Which of 13 crystals of space group P4/nmm has a volume per atom of 14.4 Å³, within 0.5 Å³? We calculate the volume per atom for one candidate at a time, with PBE in GPAW.

For each candidate we already know the mean atomic mass:

```
candidate  mean atomic mass (u)
ZrBrCl                       69
HfBrCl                       98
NaMgAs                       41
VN                           32
RbCuTe                       92
MgMnGe                       51
TaNb                        137
MnGaGe                       66
LiFeAs                       46
LaAgSb2                     123
TiBrCl                       54
LiBe2SiGe                    25
LuClO                        75
```

For crystals of space group P4/nmm, earlier results link mean atomic mass and volume per atom. Where the mean atomic mass is higher, the volume per atom is mostly larger too. This helps us pick candidates. We start with RbCuTe. The result is 30.3 Å³. The result is too high. A crystal with a lower mean atomic mass should help. We choose LiBe2SiGe, at 25 u, and get 14.3 Å³. So this is the crystal we were looking for.